The question is which share of In replaced by Ga brings the Poisson's ratio of InP (zinc blende) to 0.259, within 0.003. Each run uses PET-MAD-S 1.6+D3(BJ) in UPET 0.3.1. The search is limited to runs at 0, 25, 50, 75 and 100 %.

Starting at 25 % gives 0.285.

This is above the target. To find the direction, a second run follows at 75 %, giving 0.259.

The result lies within tolerance, and the search is complete after two runs.